The aim here is to find the strain along [11-20] under uniaxial stress at which MgZnO2 (P3m1) attains a mean nearest-neighbour distance of 1.9759 Å, to within 0.0007 Å. The answer comes from calculations with r2SCAN, run in VASP. Calculations are available only at the following settings: -3, -1.5, 0, +1.5 and +3 %.

Starting at 0 % gives a value of 1.9715 Å.
It is well established that stretching a crystal usually moves its atoms apart. As the current result was too low, the setting +1.5 % was the sensible next choice, and it returned 1.9739 Å.
A straight line through the previous two results meets the target at approximately +2.8 %. Running at the nearest available setting, +3 %, gives 1.9764 Å.
This meets the target within the tolerance, and three runs were needed in all.

The following table summarises each of these runs in turn, from the first to the last.

| strain (%) | mean nearest-neighbour distance (Å) |
|---|---|
| 0 | 1.9715 |
| 1.5 | 1.9739 |
| 3 | 1.9764 |